The question here is which pressure brings the volume per atom of Na (bcc) to 30.89 Å³, with a tolerance of 3.00 Å³. The runs were done with PBE in the unnamed code. The set of possible settings is limited to 0, 9, 15 and 30 GPa.

At 0 GPa, the first result is 36.96 Å³.

The value so far is too high. Since pressure lowers the volume per atom, the next run uses 15 GPa, which gives 20.01 Å³.

A linear estimate from the last two runs puts the target near 5.4 GPa. We run at 9 GPa, the closest setting available, and get 22.95 Å³.

Between 0 GPa and 9 GPa the result crosses the target of 30.89 Å³, yet neither setting is close enough. The best we can offer is 0 GPa, which gives 36.96 Å³. Interpolating linearly between the two gives an estimate of about 3.9 GPa.